For Li2MgSi2O6 (R-3), find the pressure at which the volume per atom comes to 8.562 Å³ within 0.080 Å³. Each run is a calculation with PBE in VASP 6.6.1. Results can be obtained for 0, 3, 6, 9 and 12 GPa, and for no other settings.

Run one is made at 0 GPa and gives 10.522 Å³. Here the value is too high. It is known that pressure lowers the volume per atom, so 3 GPa is chosen next. The run gives 9.903 Å³.

Drawing a straight line through the last two results puts the target at about 9.5 GPa, so 9 GPa is run next and gives 8.417 Å³. The runs at 3 GPa and 9 GPa bracket the target. A run at 6 GPa, between them, gives 8.609 Å³. Since this lies within the tolerance of the target value, no further runs are needed.